Using PET-MAD-S 1.6 in UPET 0.3.1, I look for the pressure at which HfSn3Se8 (Pm-3m) reaches a volume per atom of 24.48 Å³, within 0.10 Å³. Available settings: 0, 2, 4 and 8 GPa. Calculations at other settings are not possible.

Starting at 0 GPa, I get 25.33 Å³.

The value so far is too high. Since pressure lowers the volume per atom, I moved to 2 GPa, which gives 24.52 Å³. This meets the target within the tolerance, which ends the search after two runs.